Setting the in-plane stress of Sr2HfTiO6 (P4/mmm) by biaxial strain in the (001) plane

Calculations with PET-OMAD-S in UPET are used to locate the biaxial strain in the (001) plane at which the in-plane stress of Sr2HfTiO6 (P4/mmm) equals -8.47 GPa to within 0.80 GPa. Runs are available only at -2, -1, +1 and +2 %.

The search starts at +2 %, where the value is 6.88 GPa. The last result is too high. Given that more stretching needs more tensile stress, the search continues with -1 %. The result there is -4.12 GPa.

A linear estimate from the last two runs puts the target near -2.2 %. The closest setting available is -2 %, and it yields -8.72 GPa. The search is complete after three runs, since this value is within the tolerance.

For reference, the runs are listed below in the order performed.

```
strain (%)	in-plane stress (GPa)
2	6.88
-1	-4.12
-2	-8.72
```